The task is to find the strain along [0001] under uniaxial stress at which ZrCdSeC (P3m1) has a volume per atom of 23.67 Å³, allowing a deviation of 0.03 Å³. To do so, we perform calculations with PBE in the unnamed plane-wave code. The available settings are limited to -2, -1, 0, +1 and +2 %, and the answer must be sought among these.

To begin with, we try 0 %, and the result is 23.30 Å³. Our result is too low, and we use what is known to decide the next step. As stretching a crystal usually gives it more volume, the appropriate setting is +2 %. With it we obtain 23.66 Å³. Since this value is close enough to the target of 23.67 Å³, the search is complete. It took two runs.